The mean nearest-neighbour distance of TiCoSi (P-62m) as a function of thickness of a film with (10-10) faces

At which thickness of a film with (10-10) faces does the mean nearest-neighbour distance of TiCoSi (P-62m) reach 2.4080 Å, within 0.0007 Å? This is answered by calculations with MACE-MPA-0 in MACE. For this question, the available settings are 5.2, 10.4, 15.6 and 20.9 Å only.

The first run, at 15.6 Å, gives 2.4094 Å. The value is too high. To learn which way it moves, a second run is made at 5.2 Å, and the result is 2.3898 Å. The target is bracketed by the runs at 5.2 Å and 15.6 Å. At 10.4 Å, in between, the result is 2.4076 Å. The target is reached within the tolerance after three runs, and the search ends here.